# Selection by density of states at the Fermi level within a set of crystals that contain niobium

The question is which of 9 crystals that contain niobium has a density of states at the Fermi level of 1.036 states/eV per atom, within 0.040 states/eV per atom. The density of states at the Fermi level is calculated one candidate at a time with PBEsol in CP2K 2026.2.

The candidates and their mean nearest-neighbour distances, known from earlier calculations, are shown in the table below.

| candidate | structure | mean nearest-neighbour distance (Å) |
|---|---|---|
| HfNbNi2 | P4/mmm | 2.667 |
| YNb | R-3m | 3.166 |
| YNb | WC type | 3.161 |
| NbAsSe4 | Cmmm | 2.575 |
| NbSiSnC | P3m1 | 2.196 |
| NbBiSe4 | Cmmm | 2.616 |
| NbPSe4 | Cmmm | 2.537 |
| NbSiC2 | R3m | 1.960 |
| Ba2ZrNbO6 | P4/mmm | 2.234 |

Among crystals that contain niobium, a larger mean nearest-neighbour distance mostly goes with a higher density of states at the Fermi level. The search uses this rule to choose the next candidate.

The first candidate is NbPSe4. Its density of states at the Fermi level comes out as 0.393 states/eV per atom.

The result falls short of the target. So we choose YNb (R-3m), whose mean nearest-neighbour distance is larger at 3.166 Å. Its result is 1.222 states/eV per atom.

The target is estimated at a mean nearest-neighbour distance of about 3.025 Å by a straight line through the last two points, and YNb (WC type), with 3.161 Å, is the closest remaining choice. It gives 1.187 states/eV per atom.

The target is lower than this result. A candidate with a smaller mean nearest-neighbour distance is therefore chosen. HfNbNi2, at 2.667 Å, gives 1.042 states/eV per atom.

This crystal meets the requirement. The search ends after four runs.